## Screening crystals of three elements by degree of spin polarisation near the Fermi level

Among 12 crystals of three elements, one with a degree of spin polarisation near the Fermi level of 49 %, within 3 %, was sought. Candidates were calculated one after another with AM05 in VASP 6.6.1. The calculations used structures relaxed beforehand with r2SCAN. Each candidate's mean atomic mass was available in advance and is tabulated here.

```
candidate          mean atomic mass (u)
MnCo5Pd2 (I4/mmm)                  70.3
Mn2SiGe (P2_1)                     52.6
Sr2MnO3 (Immm)                     46.4
VIrO4 (Cmmm)                       51.2
BaCo2As2 (I4/mmm)                  81.0
K2RhF6 (P-3m1)                     32.8
MnCo5Ni2 (I4/mmm)                  58.4
TiCoF6 (Fm-3m)                     27.6
MnCo5Pt2 (I4/mmm)                  92.5
K2IrF6 (P-3m1)                     42.7
Co3Ni4Cu3 (P3m1)                   60.2
SrCo2As2 (I4/mmm)                  71.1
```

Earlier results for crystals of three elements showed that those with a higher mean atomic mass mostly had a lower degree of spin polarisation near the Fermi level. This trend guided the choice of candidates.

First, SrCo2As2 was calculated. Its degree of spin polarisation near the Fermi level came out as 13 %. Since the value fell short of the target, VIrO4 was chosen for its lower mean atomic mass of 51.2 u. Its result was 49 %. The match was found here, after two runs.